### Finding a crystal with a given Fermi velocity among crystals that contain molybdenum

The task: find one of 9 crystals that contain molybdenum whose Fermi velocity is 2.88 ×10⁵ m/s, within 0.20 ×10⁵ m/s. We calculate candidates one by one with revPBE in FLEUR MaX-R8.1. We take the structures as relaxed with PBEsol.

For all candidates the mean atomic mass is known in advance. Here it is:

\begin{tabular}{lrr}
\hline
candidate & structure & mean atomic mass (u) \\
\hline
TiTaMo & I4mm & 108.26 \\
CrMoC2 & P-3m1 & 42.99 \\
TaWMo2 & Cmm2 & 139.17 \\
TiTaMo2 & Cmm2 & 105.18 \\
WMo & Cmmm & 139.90 \\
NiMoSi & half-Heusler & 60.91 \\
TiNbMo2 & Heusler & 83.17 \\
MoN & NiAs type & 54.98 \\
MoN & wurtzite & 54.98 \\
\hline
\end{tabular}

Among crystals that contain molybdenum, a higher mean atomic mass mostly goes with a higher Fermi velocity, as earlier results show. This guides our next pick. First we calculate TiTaMo. We get 3.19 ×10⁵ m/s. This is too high. So we pick a crystal with a lower mean atomic mass: TiTaMo2, with 105.18 u. It gives 3.77 ×10⁵ m/s. The rule of thumb fails for TiTaMo2. Its value moves the wrong way. The mean atomic mass explains only part of the trend. The search continues. We need a lower value, so we move to a lower mean atomic mass. TiNbMo2 has 83.17 u and gives 5.12 ×10⁵ m/s. TiNbMo2 breaks the rule of thumb. Its result moves away from the target. The mean atomic mass alone does not decide. We continue. We need a lower value, so we move to a lower mean atomic mass. CrMoC2 has 42.99 u and gives 2.94 ×10⁵ m/s. This is within the tolerance of the target, and the search stops after four runs.